**How the strain along [010] under uniaxial stress must be set to reach the wanted volume per atom in SiGe (Pnma)**

Which strain along [010] under uniaxial stress gives SiGe (Pnma) a volume per atom of 22.194 Å³, within 0.020 Å³? Runs with MACE-MPA-0 in MACE settle this. Restrict the search to 0, +1, +2 and +3 %, since these are the only settings at which runs can be carried out.

Starting at 0 %, the calculation gives 21.864 Å³. The current result is too low. Given that stretching a crystal usually gives it more volume, +2 % is the sensible next choice, and it yields 22.093 Å³. Linearly, the target would lie at about +2.9 %. The closest setting available is +3 %. It gives 22.204 Å³. The result agrees with the target of 22.194 Å³ within the tolerance, so no further runs are needed.

The following table sets out each run in turn, in the order in which the calculations were made.

<table>
<tr><th>strain (%)</th><th>volume per atom (Å³)</th></tr>
<tr><td>0</td><td>21.864</td></tr>
<tr><td>2</td><td>22.093</td></tr>
<tr><td>3</td><td>22.204</td></tr>
</table>